For InNi2 (P6_3/mmc), we look for the pressure at which the density equals 9.43 g/cm³ within a tolerance of 0.02 g/cm³. The answer is found by running PET-OMat-S calculations in UPET 0.3.1 at several settings. Because runs are possible only at 0, 2, 4 and 6 GPa, any setting outside this list lies beyond what the data set can address.

A first calculation at 0 GPa returns 9.17 g/cm³. The result up to here was too low. Given that pressure raises the density, the appropriate next setting was 2 GPa, and it gave 9.30 g/cm³. A straight line through the last two runs reaches the target at about 4.0 GPa. The nearest available setting is 4 GPa, and the run there gives 9.42 g/cm³. This is within the tolerance of the target, so the search ended here after three runs.

The runs described above are summarised in the table that follows, listed in the order in which they were run.

| pressure (GPa) | density (g/cm³) |
|---|---|
| 0 | 9.17 |
| 2 | 9.30 |
| 4 | 9.42 |